Problem: at which share of Sc replaced by Al does the mean nearest-neighbour distance of ScN (rock salt) reach 2.15 Å, to within 0.01 Å? We answer this with r2SCAN calculations in the unnamed code. Keep in mind that calculations are available only at 0, 25, 50, 75 and 100 %, so the answer has to be one of these settings.

The first run, at 100 %, gives 2.02 Å.

A value that is too low at an extreme setting leaves only one direction open. Accordingly, 50 % was examined next, and it gave 2.15 Å. The target is met within the tolerance, and the search is complete.